**A search over crystals that contain selenium for a chosen band gap**

Which of 11 crystals that contain selenium has a band gap of 1.21 eV, give or take 0.08 eV? To answer this, we calculate the band gap of one candidate after another, using HSE06@PBE in GPAW 26.7.0. All calculations start from structures that were relaxed with r2SCAN in a previous step.

We can use the mean atomic mass, which is already known for all candidates, and which the table below lists.

```
candidate     structure  mean atomic mass (u)
MgCd7Se8           P3m1                 90.18
CaSeO4             Cmcm                 30.51
Pb8Te6SeS           P-1                158.39
MgZnCd2Se4           Cm                 78.80
Zn4SeS3           P-43m                 54.58
Cd3Te2Se           Imm2                111.90
Mg2Ge2SeC2S        Fmm2                 41.12
MgZnSe2            P3m1                 61.91
MgZn5TeSe3S2         Pm                 64.99
ZnCd2Se3          I-4m2                 87.85
Pb3Se2S           P-3m1                135.27
```

Among crystals that contain selenium, earlier results show that the band gap is mostly smaller when the mean atomic mass is higher, which gives us a sensible order in which to test the candidates.

The first candidate is ZnCd2Se3, and the calculation gives 1.53 eV. Too high. A crystal with a higher mean atomic mass should bring us closer, so we try MgCd7Se8 with 90.18 u, which gives 1.51 eV. The result lies above the target. Following the rule of thumb, we pick a crystal whose mean atomic mass is higher, namely Cd3Te2Se (111.90 u), and obtain 1.21 eV. The search among the crystals is complete, since this one meets the target of 1.21 eV.